Here the biaxial strain in the (0001) plane is varied until the density of Zr2HfCrN4 (R3m) comes to 8.510 g/cm³, allowing 0.010 g/cm³ either way. Each run is a SevenNet-l3i5 calculation in SevenNet. The set of settings is fixed at -2, -1, 0, +1 and +2 %, and runs outside that set are not possible.

The first calculation is at 0 % and yields 8.618 g/cm³.

The value so far is too high. Since stretching a crystal usually lowers its density, the next setting to try is +2 %, which gives 8.506 g/cm³.

That is within tolerance of the target, so the search stops here.

Exactly 8.510 g/cm³ would lie at about +1.93 %, judging by interpolation between the runs.